Which of 10 films that contain magnesium has a band gap of 3.099 eV, within 0.100 eV? We calculated the band gap with PBEsol in VASP, one candidate at a time. Earlier calculations give the mean nearest-neighbour distance of every candidate. These values are listed below.

```
candidate        crystal structure                     film  mean nearest-neighbour distance (Å)
MgZr3(111)              Cu3Au type                    7.7 Å                               3.0329
BaMgC2O6(11-20)               R-3m                    7.5 Å                               1.4961
MgSnN2(11-20)                 P3m1                    6.8 Å                               2.0101
MgO(11-20)                wurtzite                   16.5 Å                               1.9532
Mg3Se2S(100)                 I-4m2                    4.1 Å                               2.4268
Lu2Mg3Sc(11-20)                  –  10 Å, Sc at the surface                               3.1429
MgGeSeO2(100)                    –  11 Å, Se at the surface                               1.9764
MgCdSnO4(010)                    –  10 Å, Mg at the surface                               2.0509
Mg2SeS(11-20)                 R-3m                    7.5 Å                               2.4827
Ba4NaMg7(10-10)                  –  11 Å, Na at the surface                               3.3195
```

The choice of candidates followed a trend from earlier results for films that contain magnesium. In these, the band gap mostly falls as the mean nearest-neighbour distance rises. The first candidate is MgCdSnO4(010). Its band gap is 1.354 eV. To raise the result, we chose BaMgC2O6(11-20), whose mean nearest-neighbour distance is smaller (1.4961 Å). This gives 3.831 eV. The result exceeds the target. MgO(11-20), with its larger mean nearest-neighbour distance of 1.9532 Å, gives 3.163 eV. This is the crystal that was sought.